### Identifying a crystal among crystals that contain antimony with a required mean nearest-neighbour distance

The aim is to find, among 14 crystals that contain antimony, a crystal whose mean nearest-neighbour distance is 2.412 Å to within 0.020 Å. Candidates are calculated one after another using PBEsol+D3 in SIESTA.

For all candidates, the mean atomic mass is available in advance, as follows.

```
candidate           mean atomic mass (u)
Sb4Te5S (Pm)                      115.71
AlIn4SbAsP3 (P1)                   77.59
AlSb (zinc blende)                 74.37
GaSb (zinc blende)                 95.74
BiSbSe3 (R3m)                     113.53
In4SbAs3 (Amm2)                   100.73
Ga3SbP2 (Imm2)                     65.48
GaInSb2 (P-4m2)                   107.02
Sb4Se5S (Cm)                       91.40
BiSbTe3 (R3m)                     142.71
GaInSb2 (P3m1)                    107.02
Ga3SbP2 (I-4m2)                    65.48
BiSbTeSe2 (R3m)                   123.26
Al6Sb2As3P (Pmm2)                  55.10
```

Earlier results for crystals that contain antimony show that those with a higher mean atomic mass mostly also have a larger mean nearest-neighbour distance. This relation guides the choice of the next candidate.

For the first candidate, AlIn4SbAsP3, the mean nearest-neighbour distance comes out as 2.500 Å.

Being too high, the last result points to a lower mean atomic mass. Ga3SbP2 (Imm2), with 65.48 u, is calculated next and gives 2.399 Å.

This is the crystal that was sought, and the search ends here.